At which biaxial strain in the (0001) plane does CoRu (P3m1) reach a volume per atom of 12.380 Å³, to within 0.040 Å³? This is settled by MACE-MPA-0 calculations run in MACE 0.3.16. Runs can be done at -2, -1, 0, +1 and +2 % only.

The search starts at -2 %, which gives 12.193 Å³. Because stretching a crystal usually gives it more volume, a value that is too low means stepping toward -1 %. Result: 12.375 Å³. This meets the tolerance. Search finished.